I want to know at what share of N replaced by C the lattice parameter c of Ca2N (R-3m) comes to 19.18 Å, within 0.01 Å, and I determine this from PBEsol calculations run in Quantum ESPRESSO. Only the following settings can be run: 0, 8.33, 14.29 and 25 %.

Starting point: 25 %, with a result of 19.23 Å. The first run was at the end of the setting range, and its value was too high. With only one direction left, I moved to 14.29 %, which gave 19.18 Å. That is within tolerance, so I stopped there.